## Locating a specified effective hole mass among crystals of space group I4mm

The search covers 11 crystals of space group I4mm. Target: an effective hole mass of 0.43 mₑ, tolerance 0.04 mₑ. Each candidate is calculated separately with PBE in Quantum ESPRESSO.

Candidate minimum direct gaps from earlier calculations are tabulated below.

```
candidate   minimum direct gap (eV)
Sr2CaTi2O7                      2.2
Sc4Al2GaN7                      0.4
SrCaTiO4                        2.2
CaYGaO4                         4.3
BaTi2SnO6                       2.4
SrYGaO4                         4.1
BaCu2PI                         0.7
ZrHfPb2O6                       2.7
YScGaN3                         0.6
CaYScO4                         3.6
Ti2GePbO6                       2.6
```

Earlier results for crystals of space group I4mm show that a larger minimum direct gap mostly goes with a larger effective hole mass. This guides the choice among crystals of space group I4mm. Candidate 1: Sr2CaTi2O7. Result: 1.37 mₑ. Since the value exceeds the target, YScGaN3 is chosen next for its smaller minimum direct gap of 0.6 eV. Result: 0.41 mₑ. The target of 0.43 mₑ is met by this crystal, and the search stops here.